**SnO2 (Pa-3): strain normal to the plane against biaxial strain in the (111) plane**

Runs with PBE in VASP are used to find the biaxial strain in the (111) plane at which SnO2 (Pa-3) reaches a strain normal to the plane of 0.806 %. A deviation of up to 0.200 % is accepted. Runs are possible only at -2, -1, +1 and +2 %.

First run: at +1 %, the value is -0.750 %.

The current value is too low. The next setting follows from physics, because a crystal that is stretched in a plane usually gets thinner across it. We choose -1 %. It yields 0.748 %. This is close enough to the target of 0.806 %. The search is complete.